# The biaxial strain in the (10-10) plane that gives ScSb3Te2Se (R3m) a chosen density

At what biaxial strain in the (10-10) plane does the density of ScSb3Te2Se (R3m) come to 6.074 g/cm³, within a tolerance of 0.010 g/cm³? Calculations with PBE in the unnamed plane-wave code are used to find out. Calculations for this entry are available only at -3, -2, -1 and 0 %.

The first run, at 0 %, gives 5.998 g/cm³.

Given that stretching a crystal usually lowers its density, a result that is too low calls for a move toward -1 %. The run there gives 6.051 g/cm³.

Still short of the target after a step in the right direction, the next run goes on to -2 % and gives 6.105 g/cm³.

Although -2 % and -1 % are adjacent settings whose results enclose the target of 6.074 g/cm³, neither falls within the tolerance, so the search finds no match. Of the two, -1 % comes closest at 6.051 g/cm³. A linear interpolation between them suggests the target would be reached near -1.4 %.